Target elastic constant C11: 389 GPa, within 10 GPa. Candidates: 11 crystals of two elements. Calculated one by one, MACE-MPA-0, MACE 0.3.16. Known from earlier runs: the mean nearest-neighbour distance of each candidate. See the table.

```
candidate,structure,mean nearest-neighbour distance (Å)
Mg2Pd,P6_222,2.76
ZnNi,CsCl type,2.50
Nb3Mo,Fm-3m,2.83
PdIr,P4/mmm,2.74
ThNi2,cubic Laves,2.75
In4Ag3,I4/mmm,3.05
Mn2N,P-31m,1.94
Co3Rh,R-3m,2.50
NaLi3,Fm-3m,3.15
ZnS,rock salt,2.55
Mo2N,P-31m,2.10
```

For crystals of two elements, a larger mean nearest-neighbour distance mostly goes with a lower elastic constant C11. That is from earlier results. We use it to pick the next candidate. Began with In4Ag3, which gives 44 GPa. Too low a result points to a smaller mean nearest-neighbour distance, and Mo2N, at 2.10 Å, is calculated next, yielding 384 GPa. This crystal is the one we wanted. Search done after two runs.